# BaTiO3 (R3m): finding the pressure that gives the wanted Debye temperature

I want to know at which pressure the Debye temperature of BaTiO3 (R3m) reaches 445 K, within 10 K. I answer this with PBEsol calculations in VASP 6.6.1. The available runs cover 0, 4, 8 and 16 GPa and nothing in between.

I start at 8 GPa and get 564 K. Since the result is too high and one point gives no direction, I add a run at 4 GPa. It gives 512 K.

From a straight line through the last two runs I expect the target near -1.2 GPa, so I go to 0 GPa, the closest available. The result is 447 K. This result meets the target within the tolerance, and three runs were enough.